Calculations with LDA in Quantum ESPRESSO are used to find, among 9 films that contain lead, one with a minimum direct gap of 1.265 eV within 0.080 eV. Each calculation treats a single candidate.

For each candidate, the table below gives the mean nearest-neighbour distance obtained in previous calculations.

| candidate | crystal structure | film | mean nearest-neighbour distance (Å) |
|---|---|---|---|
| Pb5SeS4(100) | I4/mmm | 4.2 Å | 2.6949 |
| ZrPbS3(010) | Pnma | 3.7 Å | 2.4454 |
| PbClF(100) | P4/nmm | 6.0 Å | 2.5595 |
| PbS(001) | rock salt | 8.8 Å | 2.8251 |
| PbF2(111) | fluorite | 17.0 Å | 2.4539 |
| Pb2SeS(010) | C2/m | 4.2 Å | 2.7153 |
| WPbO4(001) | I4_1/a | 5.8 Å | 1.9209 |
| Pb2TeSe(11-20) | R-3m | 4.4 Å | 2.8410 |
| SnPb4Se5(100) | I4/mmm | 4.3 Å | 2.7741 |

Among films that contain lead, a larger mean nearest-neighbour distance has mostly gone with a smaller minimum direct gap in earlier results, and the choice is made accordingly.

Starting with Pb2SeS(010), one obtains 1.599 eV. Too high a result calls for a larger mean nearest-neighbour distance. The candidate PbS(001), at 2.8251 Å, gives 0.808 eV. Joining the two most recent results by a straight line indicates a mean nearest-neighbour distance of about 2.7617 Å. Among those left, SnPb4Se5(100) (2.7741 Å) lies nearest and gives 1.315 eV. The crystal thus meets the target of 1.265 eV, and no further candidate is examined.